**Searching over the biaxial strain in the (001) plane for a target volume per atom in CdCuAgSiTe4 (I-4)**

The task is to find the biaxial strain in the (001) plane at which CdCuAgSiTe4 (I-4) has a volume per atom of 28.810 Å³, within 0.020 Å³. The calculations are carried out with PBEsol in Quantum ESPRESSO 7.5. Calculations can only be run at the following settings: -0.8, 0, +0.8 and +1.6 %.

The first calculation is made at 0 % and gives 28.958 Å³. The current value is too high, and stretching a crystal usually gives it more volume. This points towards -0.8 %, where the result is 28.813 Å³. This result is close enough to the target, so no further runs are needed.